I ask which of 11 films with (11-20) faces has an electron affinity of 3.95 eV, within 0.03 eV, and calculate the electron affinity one candidate at a time with PW91 in VASP. The geometries come from an earlier relaxation with PBEsol, not from the method used for the properties.

Earlier calculations give the band gap for each candidate, as summarised below.

| candidate | crystal structure | film | band gap (eV) |
|---|---|---|---|
| VGaC2(11-20) | P6_3mc | 6.6 Å | 0.50 |
| SiGeSn2(11-20) | R3m | 4.2 Å, H-capped | 1.69 |
| HgZnTe2(11-20) | R3m | 8.9 Å | 1.13 |
| GaAlP2(11-20) | R3m | 9.6 Å | 0.99 |
| GaInSb2(11-20) | P3m1 | 8.9 Å | 0.93 |
| LiTaO3(11-20) | R3c | 10.3 Å | 3.48 |
| SiGe3(11-20) | P3m1 | 5.9 Å, H-capped | 1.99 |
| Si(11-20) | P6_3/mmc | 9.6 Å, H-capped | 1.35 |
| Zn2HgTe2Se(11-20) | P3m1 | 8.6 Å | 1.29 |
| AlAgO2(11-20) | P6_3/mmc | 7.2 Å | 1.55 |
| Ga5Sb2As2P(11-20) | R3m | 8.2 Å | 0.79 |

Since earlier results for films with (11-20) faces mostly pair a larger band gap with a smaller electron affinity, I use the band gap to pick which candidate to try.

1. For the first candidate, GaAlP2(11-20), the calculation gives 4.58 eV.
2. The value lies above the target, so I select SiGe3(11-20), with a larger band gap of 1.99 eV. I find 3.09 eV.
3. From a linear estimate based on the last two results, I expect the target near a band gap of 1.41 eV. The nearest remaining candidate is Si(11-20), at 1.35 eV, which yields 3.49 eV.
4. The result falls short of the target. I therefore choose HgZnTe2(11-20), whose band gap is smaller at 1.13 eV, and obtain 3.96 eV.

The value agrees with 3.95 eV within the tolerance, so this crystal is the answer to the search.